Tuning the volume per atom of ZrHfPb2O6 (P4/mmm) through the pressure

For ZrHfPb2O6 (P4/mmm), the goal is a volume per atom of 13.747 Å³ within 0.020 Å³, and PBEsol calculations in VASP are used to find the pressure that achieves it. Only the settings 0, 2, 4 and 6 GPa were available for the calculations, and any answer must be drawn from them.

The first run, at 2 GPa, gives 13.883 Å³. The value so far was too high. Because pressure lowers the volume per atom, the next run used 6 GPa, which gave 13.598 Å³. Following a linear estimate of about 3.9 GPa from the last two runs, we take the closest available setting, 4 GPa, which gives 13.737 Å³. After three runs, the setting 4 GPa gives 13.737 Å³, which meets the target of 13.747 Å³.